### Screening oxygen-doped crystals for a target change in volume per atom

The aim is to find, among 11 oxygen-doped crystals, one with a change in volume per atom of -0.72 % within 0.07 %. Candidates are calculated one by one using MACE-MPA-0 in MACE 0.3.16.

The candidates and their distance to the site's neighbours, as found in earlier calculations, are as follows.

```json
[
  {"candidate": "Ta3AlC2", "crystal structure": "P6_3/mmc", "defect": "O-doped, cell of 48 atoms", "mean distance to neighbours (Å)": 2.251},
  {"candidate": "Ga6PN5", "crystal structure": "P3m1", "defect": "O-doped, cell of 36 atoms", "mean distance to neighbours (Å)": 2.091},
  {"candidate": "Ta5NbN6", "crystal structure": "Pmm2", "defect": "O-doped, cell of 24 atoms", "mean distance to neighbours (Å)": 2.255},
  {"candidate": "GaN", "crystal structure": "Cmc2_1", "defect": "O-doped, +1.5% biaxial strain in the (11-20) plane, cell of 32 atoms", "mean distance to neighbours (Å)": 2.071},
  {"candidate": "Si5GeN8", "crystal structure": "R-3m", "defect": "O-doped, cell of 28 atoms", "mean distance to neighbours (Å)": 1.982},
  {"candidate": "AlGa3In2N6", "crystal structure": "P3m1", "defect": "O-doped, cell of 36 atoms", "mean distance to neighbours (Å)": 2.087},
  {"candidate": "Ti2InN", "crystal structure": "P6_3/mmc", "defect": "O-doped, cell of 32 atoms", "mean distance to neighbours (Å)": 2.138},
  {"candidate": "Al2GaIn2N5", "crystal structure": "R3m", "defect": "O-doped, cell of 30 atoms", "mean distance to neighbours (Å)": 2.151},
  {"candidate": "Ti4CN", "crystal structure": "I-4m2", "defect": "O-doped, cell of 30 atoms", "mean distance to neighbours (Å)": 2.110},
  {"candidate": "ScN", "crystal structure": "rock salt", "defect": "O-doped, cell of 32 atoms", "mean distance to neighbours (Å)": 2.296},
  {"candidate": "LiScS2", "crystal structure": "R-3m", "defect": "O-doped, cell of 52 atoms", "mean distance to neighbours (Å)": 2.614}
]
```

In earlier results for oxygen-doped crystals, crystals whose distance to the site's neighbours is larger mostly have a change in volume per atom that is smaller. This trend steers the search.

For the first candidate, O-doped GaN, the result is 0.29 %.

As the value exceeds the target, a crystal with a larger distance to the site's neighbours is chosen next. This is O-doped Ta5NbN6, at 2.255 Å, and the result is 0.26 %.

Too high. The next choice is O-doped LiScS2, whose distance to the site's neighbours of 2.614 Å is larger, and it yields -0.69 %.

With this result inside the tolerance, the crystal sought has been found.